So for Cd2Hg2SeS3 (P3m1), we're looking for the biaxial strain in the (10-10) plane where the volume per atom comes out at 27.9 Å³, within 0.1 Å³. The runs are PBE, done in the unnamed code. Runs are possible at -2, -1, 0, +1 and +2 %. That's the full list.

First run: 0 %. Result: 27.4 Å³. Right now we are too low. Here is the physics: stretching a crystal usually gives it more volume. That points to +2 %. The result is 27.9 Å³. That is inside the tolerance. We end the search after two runs.